The aim was a transverse strain of −0.40 % for InSb (zinc blende), with a tolerance of 0.04 %, reached by varying the strain along [111] under uniaxial stress. All runs were done in SIESTA 5.4.2 at the LDA level. Runs were available for -1.6, -0.8, +0.8 and +1.6 %, and only for these.

The run at +0.8 % came first and yielded −0.20 %. The value so far was too high. Because a crystal that is stretched in one direction usually shrinks across it, the next run used +1.6 %, which gave −0.38 %. The search ended here, since the result was within the tolerance.